The question addressed here is what strain along [001] under uniaxial stress gives Al5Ga3As8 (Cm) a volume per atom of 23.11 Å³, within 0.01 Å³. It is answered by a sequence of r2SCAN calculations in VASP 6.6.1. Calculations are available only at the following settings: 0, +0.75, +1.5 and +2.25 %.

Starting at 0 %, the value obtained is 22.83 Å³.

So far the result is too low. It is known that stretching a crystal usually gives it more volume. The search therefore moves to +0.75 %, which yields 22.92 Å³.

Linear estimation from the two latest results suggests a setting of about +2.33 %. The nearest one available, +2.25 %, returns 23.11 Å³.

This value meets the target of 23.11 Å³ within the tolerance, which concludes the search.

For reference, all runs are summarised below in chronological order.

```
strain (%)  volume per atom (Å³)
0                          22.83
0.75                       22.92
2.25                       23.11
```